At which biaxial strain in the (010) plane does the volume per atom of Ba2LaNbO6 (C2/m) reach 16.041 Å³, within 0.020 Å³? I ran r2SCAN calculations in the unnamed plane-wave code to find out. The settings we could run are -2.4, -1.6, -0.8 and 0 %. Nothing in between was computed.

At 0 % the result is 16.187 Å³. The value so far is too high. Since stretching a crystal usually gives it more volume, the next run goes to -1.6 %, which gives 15.899 Å³. The last two runs, joined by a straight line, hit the target at roughly -0.81 %. -0.8 % is the nearest setting I can use, and it gives 16.043 Å³. Close enough to the target of 16.041 Å³. Done after three runs.